## A worked search through crystals that contain nitrogen for a given band gap

Among 13 crystals that contain nitrogen, the one with a band gap of 2.754 eV is to be found, to within 0.100 eV. The candidates are calculated one at a time in the unnamed code with HSE06. Before these calculations, the crystal structures had been relaxed with PBE. The table below gives the known mean atomic mass of all candidates.

\begin{tabular}{lr}
\hline
candidate & mean atomic mass (u) \\
\hline
Nb4VN5 (C2/m) & 49.3 \\
Ge3N4 (Fd-3m) & 39.1 \\
ZrTiN2O (Cc) & 36.6 \\
Sc4AlN5 (R-3m) & 27.7 \\
YAlIn2N4 (Pmm2) & 50.2 \\
Ga3In2N5 (C2) & 50.9 \\
Ti3Si3N8 (P-6) & 24.3 \\
Sc3GaN4 (I4/mmm) & 32.6 \\
Nb4MoCN4 (R3m) & 53.6 \\
ScInN2 (P4/mmm) & 46.9 \\
Zr2Hf2NbVN6 (P3m1) & 63.9 \\
Zr2NbAl3N6 (P3m1) & 36.7 \\
ScN (P6\_3/mmc) & 29.5 \\
\hline
\end{tabular}

For crystals that contain nitrogen, the mean atomic mass and the band gap have mostly moved in opposite directions in earlier results: a higher mean atomic mass went with a smaller band gap. The next candidate is chosen on this basis. The search is started with Zr2Hf2NbVN6. Its band gap comes out as 0.000 eV. The value is too low. The next candidate is therefore ZrTiN2O, whose mean atomic mass of 36.6 u is lower, and 2.745 eV is found for it. The target, 2.754 eV, is met within the tolerance, so the search ends with this crystal after two runs.